Tuning the strain normal to the plane of PbTiO3 (P4mm) through the biaxial strain in the (110) plane

At which biaxial strain in the (110) plane does the strain normal to the plane of PbTiO3 (P4mm) reach −0.5 %, to within 0.1 %? Calculations with PBEsol in VASP 6.6.1 answer the question. The available runs cover -2, -1, +1 and +2 % and nothing in between.

Starting from −1 %, the calculation gives 0.6 %. The value so far is too high. Since a crystal that is stretched in a plane usually gets thinner across it, the next setting to try is +2 %, which gives −1.0 %. A linear estimate based on the last two runs lands at about +1.1 %, so the next run uses +1 %, the nearest available setting. It gives −0.5 %. This lies close enough to the target to end the search.

The following table collects each run described so far, from first to last.

```
strain (%),normal strain (%)
-1,0.6
2,-1.0
1,-0.5
```